At what share of C replaced by B does the lattice parameter c of Hf2Nb4C5 (C2) reach 5.623 Å, to within 0.008 Å? In this example we answer that question with PBE calculations in VASP 6.6.1. We are limited to a fixed set of settings here, namely 0, 40, 60, 80 and 100 %, so no other values can be chosen.

The first run, at 80 %, gives 5.696 Å. Since the result is too high and one point tells us nothing about the direction, we add a run at 60 %. This gives 5.643 Å. The direction was right and the step too small, so we try 40 % next. It gives 5.605 Å. The search stops here without a setting that works. For 40 % and 60 %, which sit side by side among the available settings, the results lie either side of 5.623 Å but both fall outside the tolerance. The better of the two is 40 %, at 5.605 Å. A straight line between them crosses the target at about 49 %.